**A wanted energy above the bulk for WSeS (R3m), reached by changing the number of layers**

At which number of layers does the energy above the bulk of WSeS (R3m) come to 0.656 J/m²? The tolerance is 0.005 J/m². Runs are done with PBE+D3(BJ) in GPAW. Calculations can be done for 1, 2, 3 and 5 layers and for no other settings.

Starting point: 5 layers. Result: 0.684 J/m². Run one was at an extreme setting. The value was above the target. Only one direction is left to search. 3 layers was tried next. Result: 0.653 J/m². Target met: 3 layers gives 0.653 J/m². Runs made: two runs.